# Finding a crystal with a set gap between filled and empty levels among point defects in crystals that contain vanadium

The search covers 9 point defects in crystals that contain vanadium, looking for a gap between filled and empty levels of 0.19 eV within 0.01 eV. I calculated the gap between filled and empty levels for one candidate at a time, with PBE in the unnamed plane-wave code.

We already have the distance to the site's neighbours of each candidate from previous calculations. They are:

```
candidate  crystal structure                             defect  mean distance to neighbours (Å)
VS2O8                     R3          N-doped, cell of 33 atoms                            1.630
Sr2VGaO6               Fm-3m          F-doped, cell of 40 atoms                            2.086
V2MoO8                     –  Ti-doped, sheet, cell of 33 atoms                            1.927
VCu3S4                 P-43m         Sn-doped, cell of 32 atoms                            2.421
V2Mn2O7                 C2/m         Cu-doped, cell of 33 atoms                            2.313
NbVZnCdO7                 P1         Al-doped, cell of 44 atoms                            2.072
V2ZnO6                    C2         Ti-doped, cell of 36 atoms                            1.782
VCr2AlO6                  R3         Ga-doped, cell of 40 atoms                            2.016
V3Bi3N8                   Pm         Sn-doped, cell of 28 atoms                            2.081
```

Among point defects in crystals that contain vanadium, a larger distance to the site's neighbours has mostly gone with a smaller gap between filled and empty levels in earlier results. I used that to guide the choice. For the first run I took Sn-doped V3Bi3N8, and the result is 0.00 eV. This is less than the target, which points toward a smaller distance to the site's neighbours. N-doped VS2O8, with 1.630 Å, gives 0.19 eV. This is close enough to the target of 0.19 eV, so the search ends here, after two runs.